Sought: the biaxial strain in the (0001) plane at which the mean nearest-neighbour distance of Al3GaSb4 (R3m) reaches 2.691 Å, within 0.002 Å. This is answered by calculations with PBE in VASP 6.6.1. No settings other than -1.5, -0.75, 0, +0.75 and +1.5 % are available for runs.

A first run at +0.75 % gives 2.699 Å. So far the result is too high. It is known that stretching a crystal usually moves its atoms apart. The next setting was therefore -0.75 %, which gave 2.684 Å.

A straight line through the last two runs reaches the target at about -0.05 %. The nearest available setting, 0 %, gives 2.696 Å. -0.75 % and 0 % are neighbouring settings. The target of 2.691 Å lies between their results, but neither is within the tolerance. The closest is 0 %, with 2.696 Å. Linear interpolation between the two results puts the target at about -0.31 %.